### Searching crystals of four elements for a given effective electron mass

A crystal is sought among 13 crystals of four elements whose effective electron mass lies within 0.020 mₑ of 0.639 mₑ. The candidates are calculated in turn with PBE, run in SIESTA 5.4.2. The table below gives the band gap of every candidate, taken from earlier calculations.

```
candidate           band gap (eV)
Ba2ZrTiO6 (Fm-3m)             2.3
Mg2ZrSnO6 (Fm-3m)             0.8
BaCaSeO (P4/mmm)              1.6
LaZn2SbO6 (R-3)               2.5
SrAgOF (P4/nmm)               0.4
LiCu2Ag2Cl5 (Cm)              0.8
SrTi2SnO6 (Fm-3m)             1.5
SrPbBi4O8 (Amm2)              0.9
ZrHf2SiO8 (Pmm2)              1.6
ZnCd3Hg2Te6 (P3m1)            0.3
AlInCdO4 (R3m)                0.9
La2ScAlO6 (P4/mmm)            2.9
LuSc2AlO6 (R3)                4.3
```

The choice is guided by a trend seen in earlier results for crystals of four elements: where the band gap is larger, the effective electron mass is mostly larger.

1. The search begins with LaZn2SbO6, and the result is 0.400 mₑ.
2. The last value is too low. Choosing a larger band gap leads to La2ScAlO6, with a band gap of 2.9 eV, which gives 0.628 mₑ.

Since this value is within the tolerance of the target, the crystal is the one sought, found after two runs.